We look for the pressure that brings the band gap of H3C8NOF2 (P2_1/c) to 0.879 eV, within 0.004 eV, calculating each setting with rVV10 in the unnamed plane-wave code. We can only run the calculations at 0, 2, 4 and 6 GPa.

First setting: 4 GPa. Result: 0.868 eV.

Since the value is too low and one run cannot tell the direction, we also run at 0 GPa. The result is 0.926 eV.

With 0 GPa and 4 GPa on either side of the target, we try 2 GPa in between and get 0.877 eV.

This is within the tolerance, so the search ends here.